The aim here is to find the share of Mo replaced by Fe that gives TaMo (Cmmm) a lattice parameter a of 3.2153 Å within 0.0030 Å. All calculations were done with PET-OMat-S in UPET. Only 0, 6.25, 12.5 and 25 % can be used as settings.

Starting at 6.25 %, I obtain 3.2355 Å. This is above the target, and a single run does not show which way to go, so I made a second run at 0 %. It gives 3.2436 Å. A straight line through the last two runs reaches the target at about 21.8 %. The nearest available setting is 25 %, which gives 3.2088 Å. Since the results at 6.25 % and 25 % bracket the target, the next run was at 12.5 %, between the two. It yields 3.2246 Å. The search ends without a setting inside the tolerance. Settings 12.5 % and 25 % are neighbours and bracket the target of 3.2153 Å, yet both miss it. I report 25 % as the closest, giving 3.2088 Å, and a linear interpolation between 12.5 % and 25 % places the target at roughly 19.9 %.

I summarize every run from this section in the following table, in the order in which it was made.

```
share replaced (%)   a (Å)
6.25                3.2355
0                   3.2436
25                  3.2088
12.5                3.2246
```